Notes on strain along [1-100] under uniaxial stress and the target band gap of Ga2SeS (P-6m2)

Goal for Ga2SeS (P-6m2): find the strain along [1-100] under uniaxial stress that gives a band gap of 1.06 eV, to within 0.02 eV. Runs are done in SIESTA at the optB88-vdW level. Before these calculations, all structures had been relaxed using PBE+D3(BJ). The available settings are -2, -1, 0, +1 and +2 %, and no others can be run.

At +2 % the result is 0.85 eV. First run used the outermost setting, and the value was too low. That leaves settings on one side only. Next: 0 %, which gives 1.05 eV. Target reached, and the search ends after two runs.